## Finding the pressure that gives CuSn3 (C2/m) the wanted density

At which pressure does the density of CuSn3 (C2/m) reach 8.319 g/cm³, within 0.030 g/cm³? We answer this with PBEsol calculations in VASP. The calculations are limited to a fixed set of settings, namely 0, 2, 4 and 6 GPa.

We start at 0 GPa, which gives 7.679 g/cm³.

It is well established that pressure raises the density. With the current value too low, the sensible next choice is 4 GPa, and it yields 8.112 g/cm³.

A linear estimate from the last two results puts the target near 5.9 GPa. We therefore run at 6 GPa, the closest available setting, and obtain 8.301 g/cm³.

This is close enough to the target of 8.319 g/cm³, within the tolerance, and the search ends after three runs.